### Determination of the biaxial strain in the (001) plane at which Sc2InN3 (C2/m) attains a prescribed mean nearest-neighbour distance

It is asked at which biaxial strain in the (001) plane the mean nearest-neighbour distance of Sc2InN3 (C2/m) reaches 2.244 Å, within 0.001 Å. The question is answered by calculations with PET-MAD-S 1.6 in UPET. The settings open to calculation are restricted to 0, +0.8, +1.6 and +2.4 %.

The starting point is +1.6 %, for which 2.239 Å is found.

The result lies below the target, and one run does not indicate the direction of change. A second run is therefore made at +0.8 %, giving 2.244 Å. This is within the tolerance, and the search ends.